Matching of a target elastic constant C33 within a set of crystals that contain zinc

Among 11 crystals that contain zinc, the one with an elastic constant C33 of 73.4 GPa, within 2.0 GPa, is sought. The elastic constant C33 is calculated for one candidate at a time with Stillinger-Weber in LAMMPS 22 Jul 2025.

Earlier calculations provide the mean nearest-neighbour distance of every candidate, as summarised in the table below.

```
candidate    structure  mean nearest-neighbour distance (Å)
Zn5HgSe6          P3m1                                2.465
Zn7HgTe2S6        P3m1                                2.400
ZnHgSe2           P3m1                                2.497
ZnCd4Te3S2         R3m                                2.611
ZnHgSe2            R3m                                2.497
Zn4HgTe2Se3        R3m                                2.521
Zn2HgTe3         I-4m2                                2.673
ZnTe               R3m                                2.641
Zn2Cd5Se6S         R3m                                2.525
ZnCdTe2           P3m1                                2.680
Zn7Se2S5         I-4m2                                2.368
```

Candidates were chosen with reference to earlier results for crystals that contain zinc, which show that a larger mean nearest-neighbour distance mostly goes with a lower elastic constant C33. The search is started with ZnHgSe2 (R3m), which gives 84.5 GPa. Since the value is too high, the search moves to a larger mean nearest-neighbour distance. For Zn2Cd5Se6S, with 2.525 Å, 99.8 GPa is obtained. The result for Zn2Cd5Se6S departs from the target despite the rule of thumb. Since the mean nearest-neighbour distance is evidently not all that matters, the search is continued with the remaining candidates. With the result above the target, ZnCdTe2 is selected next for its larger mean nearest-neighbour distance of 2.680 Å. This yields 73.9 GPa. This is within the tolerance of the target, 73.4 GPa, and this crystal is therefore identified as the one sought. The search ended after three runs.